This section shows how to search a set of 10 crystals that contain silicon for a density of 9.419 g/cm³, within 0.200 g/cm³. The density of each candidate is calculated in turn with PBEsol+D3(BJ) in GPAW.

To guide the search we use the mean atomic mass, which is known for each candidate and shown in the following table.

```
candidate,mean atomic mass (u)
RuSi (CsCl type),65
BaSi2 (CdI2 type),64
FeSi2 (P4/mmm),37
TiSi (Cmmm),38
SiO2 (rutile),20
Ni3Si (Cu3Au type),51
Ti3Si (Fm-3m),43
NiSi2 (fluorite),38
SiO2 (P6_422),20
Mo3Si (Pm-3n),79
```

To choose among the candidates, we can draw on earlier results for crystals that contain silicon. In these, crystals with a higher mean atomic mass mostly have a higher density.

A first calculation is made for Ni3Si. The result is 8.301 g/cm³.

We are below the target, so we look for a higher mean atomic mass. The choice falls on BaSi2, with 64 u, which gives 4.519 g/cm³.

The value for BaSi2 lies further from the target than before, so the mean atomic mass cannot be the only consideration. We nevertheless continue with the search. We are below the target, so we look for a higher mean atomic mass. The choice falls on Mo3Si, with 79 u, which gives 9.362 g/cm³.

This crystal therefore meets the target of 9.419 g/cm³, and the search is complete. It took three runs.